# Matching a wanted effective hole mass among crystals of space group I4/mmm that contain sulfur

There are 9 crystals of space group I4/mmm that contain sulfur to choose from. We want one with an effective hole mass of 0.17 mₑ, give or take 0.02 mₑ. Each candidate is calculated in turn with PBEsol in VASP. The band gap of every candidate is already known from earlier calculations. Here they are.

```json
[
  {"candidate": "Ca5S4O", "band gap (eV)": 2.019},
  {"candidate": "MgSn2SeS2", "band gap (eV)": 0.314},
  {"candidate": "Sc2SO2", "band gap (eV)": 1.737},
  {"candidate": "Sr3Sc2S6", "band gap (eV)": 1.053},
  {"candidate": "Ca4Bi2S", "band gap (eV)": 0.564},
  {"candidate": "MgPb2SeS2", "band gap (eV)": 0.892},
  {"candidate": "Ba3Lu2S6", "band gap (eV)": 1.381},
  {"candidate": "MgGe2SeS2", "band gap (eV)": 0.402},
  {"candidate": "SrS2", "band gap (eV)": 1.435}
]
```

Earlier results give a useful hint, at least for crystals of space group I4/mmm that contain sulfur. The band gaps and effective hole masses mostly move together. So a candidate with a larger band gap likely has a larger effective hole mass.

For SrS2, the first candidate, the effective hole mass is 0.80 mₑ.

To bring the value down, we need a smaller band gap. MgSn2SeS2 has 0.314 eV and gives 0.15 mₑ.

This is the crystal the search was looking for.